**Setting the lattice parameter a of HgSe (zinc blende) by share of Hg replaced by Cd**

This search finds the share of Hg replaced by Cd that gives HgSe (zinc blende) a lattice parameter a of 6.132 Å, within 0.003 Å. Each run is a PBEsol calculation in VASP. No setting other than 0, 25, 50, 75 and 100 % can be run.

Starting at 100 %, the value is 6.090 Å. Since the first run sat at the edge of the available settings and fell short of the target, the search can move in one direction only. 50 % comes next and yields 6.119 Å. A straight line through the last two runs reaches the target at about 28 %. The nearest available setting, 25 %, gives 6.132 Å. The value falls within the tolerance, and no further runs are needed.